For NaLiTaNbO6 (R3), the volume per atom is to be brought to 11.7 Å³ within 0.1 Å³ by choosing the biaxial strain in the (0001) plane. Runs use PET-OMat-S in UPET 0.3.1. The available settings are -0.75, 0, +0.75 and +1.5 %, and no others.

First run at 0 %: the result is 11.9 Å³. -0.75 % is tried next because the value so far is too high and stretching a crystal usually gives it more volume. The result is 11.7 Å³. That meets the target of 11.7 Å³ within the tolerance, so no further runs are needed.